Problem: at which strain along [001] under uniaxial stress does the volume per atom of NaHO (P2_1/m) reach 10.27 Å³, within 0.01 Å³? We answer this with PBEsol calculations in VASP. Calculations are available only at the following settings: -2.4, -1.2, 0, +1.2 and +2.4 %.

At 0 %, the first result is 10.35 Å³. Recall that stretching a crystal usually gives it more volume. The value so far being too high, the next run takes -1.2 %, and the result is 10.27 Å³. Here the result meets the target within the tolerance, and the search is complete after two runs.